Finding the pressure that gives CaMg2HgO4 (R3m) a target lattice parameter a

Runs with PBE+D3(BJ) in the unnamed code are to find the pressure at which the lattice parameter a of CaMg2HgO4 (R3m) is 3.15 Å, within 0.01 Å. Runs are possible only at 0, 5, 10, 15 and 20 GPa.

Start at 0 GPa, giving 3.19 Å. Value too high. Because pressure usually shortens the lattice parameters, the search moves to 10 GPa. Result: 3.12 Å. A straight line through the last two results points to about 5.7 GPa. 5 GPa is the nearest setting and gives 3.15 Å. This is within tolerance, and the search ends after three runs.